### Tuning the transverse strain of CuSn (NiAs type) by strain along [0001] under uniaxial stress

For CuSn (NiAs type), the strain along [0001] under uniaxial stress that gives a transverse strain of 0.55 %, within 0.05 %, is sought with PBEsol calculations in the unnamed plane-wave code. Available settings for runs: -2, -1, +1 and +2 %, and none in between.

Run one: +1 %, with -0.26 %.

The value so far is too low. Since a crystal that is stretched in one direction usually shrinks across it, the next run uses -2 %, which gives 0.52 %.

That meets the target of 0.55 % within tolerance. The search stops here, after two runs.